**Search over biaxial strain in the (001) plane for a target minimum direct gap of Li2Al3AgO6 (C2/m)**

The question addressed is at which biaxial strain in the (001) plane the minimum direct gap of Li2Al3AgO6 (C2/m) reaches 3.05 eV, within 0.01 eV. This is answered by PBE calculations in VASP 6.6.1. For this question, results can be obtained at -2.4, -1.6, -0.8 and 0 % only.

A first run was made at 0 %, giving 2.79 eV. As the value from the first run, made at the edge of the available settings, was too low, only settings on one side are left to be considered. The run with −0.8 % gives 2.89 eV. A straight line through the last two runs reaches the target at about −2.08 %. The nearest available setting, −2.4 %, was run next and gave 3.05 eV. This agrees with the target of 3.05 eV within the tolerance. The search is therefore completed, after three runs.